Screening films that contain strontium by surface energy

Which of these 10 films that contain strontium has a surface energy of 0.665 J/m², within 0.020 J/m²? We find out by running MACE-MPA-0 in MACE on one candidate at a time. We know the mean nearest-neighbour distance of every candidate from earlier calculations. The table shows them.

```
candidate	crystal structure	film	mean nearest-neighbour distance (Å)
Sr4Sb2O(100)	I4/mmm	7.4 Å	2.848
SrMn2P2(11-20)	P-3m1	3.8 Å	2.419
Sr2MgWO6(100)	I4/m	8.3 Å	2.021
SrPdAs(11-20)	P6_3/mmc	4.2 Å	2.607
SrZn2Si2(010)	Imm2	6.6 Å	2.659
SrIn2SbP(11-20)	P6_3mc	6.6 Å	2.761
Sr2N(11-20)	R-3m	9.5 Å	2.430
Sr2CoReO6(100)	I4/m	11.2 Å	2.007
SrFe2As2(101)	I4/mmm	3.8 Å	2.538
SrCeO3(11-20)	P3m1	9.6 Å	2.215
```

For films that contain strontium, earlier results tell us something useful: when the mean nearest-neighbour distance is larger, the surface energy is mostly lower. So we let the mean nearest-neighbour distance steer the search.

1. We try SrMn2P2(11-20) first and find 1.034 J/m².
2. Since we're above the target, we try Sr4Sb2O(100), with its larger mean nearest-neighbour distance of 2.848 Å. It gives 0.664 J/m².

That is the one we want, so we stop the search after two runs.